**A crystal with the chosen formation energy among crystals that contain carbon**

I am looking for a crystal among 10 crystals that contain carbon whose formation energy is 0.5232 eV/atom, within 0.0400 eV/atom. Each candidate is calculated in turn with PET-OMAD-S in UPET.

Earlier calculations provide the volume per atom for all candidates, listed here.

```
candidate	volume per atom (Å³)
MgB2C2 (P-3m1)	7.32
Ta3NbC4 (Pm-3m)	10.96
Si3Ge4Sn2C (Imm2)	21.16
MoGeC2 (P3m1)	12.28
Na2Mg2SeC (Pmm2)	21.70
TaNb2CN2 (P-6m2)	10.87
HfTa3C4 (I4/mmm)	11.20
TiAlC2 (P4/mmm)	9.83
Si4GeC (Imm2)	16.92
HfTaWC3 (Imm2)	11.05
```

For crystals that contain carbon, those whose volume per atom is larger have mostly had a formation energy that is higher as well, according to earlier results. That guides which candidate comes next.

The calculation for TiAlC2, the first candidate, gives -0.1182 eV/atom. That is too low, so the next candidate should have a larger volume per atom: MoGeC2, with 12.28 Å³. It gives 0.5306 eV/atom. That matches the target of 0.5232 eV/atom, and the search stops after two runs.